This section finds the biaxial strain in the (110) plane at which the in-plane stress of AlAgSe2 (I-42d) comes to 2.398 GPa, within 0.200 GPa, using calculations with PBE in VASP. Calculations are available only at -3, -1.5, +1.5 and +3 %.

Starting at +1.5 %, the result is 1.246 GPa. The value found up to this point is too low. More stretching needs more tensile stress, so the search moves to +3 %, where the result is 2.448 GPa. This meets the target of 2.398 GPa within the tolerance, which ends the search.